## Finding the biaxial strain in the (001) plane that gives Sr2Sb2S3O2 (C2/m) a set volume per atom

The task: find the biaxial strain in the (001) plane that gives Sr2Sb2S3O2 (C2/m) a volume per atom of 21.065 Å³, within 0.070 Å³. We calculate with PBEsol in the unnamed plane-wave code. We restrict the search to the settings we can compute, which are -2.4, -1.2, 0, +1.2 and +2.4 %.

Run one uses 0 % and yields 21.281 Å³.

Here stretching a crystal usually gives it more volume. Our result is too high, so −1.2 % is the sensible next step. It yields 20.924 Å³. The search ends without a match. Results for −1.2 % and 0 % bracket the target of 21.065 Å³, but both miss the tolerance. We report −1.2 % as the closest, at 20.924 Å³. Linear interpolation puts the target near −0.7 %.